## Matching a target band gap within crystals of three elements

Which of 10 crystals of three elements reaches a band gap of 0.335 eV within 0.070 eV? We answer this by calculating each candidate in turn with rev-vdW-DF2 in VASP. The following table collects the formation energy of the candidates, taken from earlier calculations.

| candidate | structure | formation energy (eV/atom) |
|---|---|---|
| MgPb2O3 | P4mm | −1.6201 |
| AlCuS2 | Amm2 | −0.6121 |
| Pb2Bi2Se5 | P-3m1 | −0.4683 |
| GaIn3S4 | P3m1 | −0.6122 |
| ZnPbTe2 | P-6m2 | −0.1605 |
| Mg4Te3Se | P4mm | −0.8799 |
| CoNiI4 | C2/m | −0.3676 |
| CrClO | Pmmn | −1.7210 |
| MoSnS4 | C2/m | −0.5457 |
| Pt3Se4S2 | C2/m | −0.4015 |

The search draws on earlier results for crystals of three elements, in which the band gap is mostly smaller where the formation energy is higher.

MgPb2O3 comes first and gives 1.879 eV.

Too high. The next candidate, Pb2Bi2Se5, has a higher formation energy (−0.4683 eV/atom) and yields 0.347 eV.

This crystal meets 0.335 eV, and the search concludes.